We want to find the shear strain between [1-100] and [11-20] at which ZnS (P6_3mc) has a minimum direct gap of 1.883 eV, within 0.008 eV. To find it, we use calculations with optB88-vdW, carried out in VASP. Calculations are available only at the following settings: 0, +2.25, +4.5 and +6.75 %.

Our starting point is +6.75 %, which gives 1.818 eV. Since the first run already sat at one end of the range of settings and its value was too low, the remaining candidates all lie on one side of it. Of these, +4.5 % comes next, and it gives 1.882 eV. This is within the tolerance of the target, so the search ends here.